The task: find the biaxial strain in its plane that gives TiS2 (single layer) a minimum optical phonon frequency of 107 cm⁻¹, within 1 cm⁻¹. We calculate with r2SCAN in GPAW 26.7.0. The runs exist for 0, +1, +2 and +3 %, and for no other settings.

The search starts at 0 %, with a result of 128 cm⁻¹. The first run used a setting at one end of the range and gave a value that is too high. Only settings on one side remain. The next run therefore uses +2 %, which gives 116 cm⁻¹. Fit a straight line to the last two points. It predicts the target at about +3.5 %. At +3 %, the nearest setting, we obtain 107 cm⁻¹. This is close enough. We end the search here.